**Minimum direct gap of CsMgCl3 (P6_3/mmc) as a function of biaxial strain in the (0001) plane**

I ran PBE in GPAW 26.7.0 to find the biaxial strain in the (0001) plane at which CsMgCl3 (P6_3/mmc) reaches a minimum direct gap of 5.343 eV. The tolerance was 0.010 eV. Any run would have to use one of -4.5, -3, -1.5 and 0 %.

Starting at 0 %, I got 5.125 eV. Since the first run already used a setting at the end of the range, there was nowhere to go but back. Its value had been too low. I moved to -1.5 %. That run gives 5.203 eV. The linear estimate from the last two runs is about -4.2 %. I used -4.5 %, the closest setting, and got 5.344 eV. That is within the tolerance, so the search stops here.